The aim is to find the biaxial strain in the (001) plane at which the minimum direct gap of WMoO6 (Amm2) reaches 1.240 eV, within 0.020 eV. Calculations with PBEsol in the unnamed plane-wave code answer this. Only the settings -2, -1, 0, +1 and +2 % were available for the runs.

Run one is at +1 %, with a result of 1.311 eV.

The target is lower than this. A second point at -1 % is taken to find the direction. It returns 1.499 eV.

By a linear estimate, the target lies at roughly +1.8 %. The run is made at +2 %, the nearest available setting. It returns 1.235 eV.

The tolerance is met, and the search stops after three runs.